Question: which of these 11 films that contain magnesium reaches an ionisation energy of 5.37 eV, within 0.08 eV? I answer it by calculating candidates one by one with PBE in VASP. The table below shows the band gap for every candidate, taken from earlier calculations.

```
candidate	crystal structure	film	band gap (eV)
MgSiO3(001)	–	7 Å, O at the surface	3.24
BaMg2Sb2(10-11)	P-3m1	11.2 Å	0.81
Mg5TeSe3S(100)	Imm2	6.4 Å	2.00
Mg3ZnO4(100)	I4/mmm	8.5 Å	2.31
MgTe(10-10)	NiAs type	14.7 Å	1.25
MgZnSeS(11-20)	P3m1	8.1 Å	2.59
Mg2ZnO3(001)	Immm	13.6 Å	1.41
Mg2SnO4(100)	Pbam	7.8 Å	1.68
MgZn3SeS3(11-20)	R3m	3.9 Å	2.98
MgZn2Te3(11-20)	P3m1	6.7 Å	1.90
MgO(110)	zinc blende	9.8 Å	2.83
```

Earlier results for films that contain magnesium show that those with a larger band gap mostly have a higher ionisation energy. I use this to choose the next candidate.

I start with MgO(110), whose ionisation energy comes out as 5.52 eV. Too high. I move to a smaller band gap and choose MgZnSeS(11-20) (2.59 eV), which gives 6.16 eV. Contrary to the rule of thumb, MgZnSeS(11-20) brings me further from the target. I note that the band gap is not all that counts and carry on. To bring the value down I need a smaller band gap, so I calculate MgZn2Te3(11-20) (1.90 eV) and find 5.39 eV. With this I have found the crystal for the target of 5.37 eV after three runs.